Finding a crystal with a given Young's modulus among crystals that contain nitrogen

Here the task was to find, among 9 crystals that contain nitrogen, a crystal with a Young's modulus of 165.92 GPa (tolerance 10.00 GPa). We worked through them one by one with PET-OMAD-S calculations in UPET 0.3.1. From earlier calculations we already had the volume per atom of each candidate, listed below.

| candidate | volume per atom (Å³) |
|---|---|
| Al2Ga2SbN3 (Cm) | 16.234 |
| AlGa4P4N (R3m) | 18.057 |
| Sc5InN6 (Cm) | 13.370 |
| ZrHf5N6 (C2/m) | 11.434 |
| YSc2In2N5 (Amm2) | 12.422 |
| AlIn5Sb4N2 (Pm) | 25.787 |
| YScInN3 (I4mm) | 12.737 |
| ZrSiCN (P4/mmm) | 11.003 |
| NbVN2 (P-62m) | 9.595 |

Earlier work on crystals that contain nitrogen had shown that a larger volume per atom mostly meant a lower Young's modulus, so we chose accordingly.

1. The search began with ZrSiCN, at 333.71 GPa.
2. With the result above the target, we chose Al2Ga2SbN3, which had a larger volume per atom at 16.234 Å³, and got 106.08 GPa.
3. From the last two results, a straight line gave about 14.859 Å³ as the volume per atom to aim for. Among the remaining crystals Sc5InN6 was closest, at 13.370 Å³, and it gave 186.64 GPa.

So this is where the search ended. From the results so far and the rule we followed, the crystal we wanted should have had a volume per atom between 13.370 Å³ and 16.234 Å³, but none of the untried candidates fell in that range. The closest we got was Sc5InN6, at 186.64 GPa, and that was after three runs.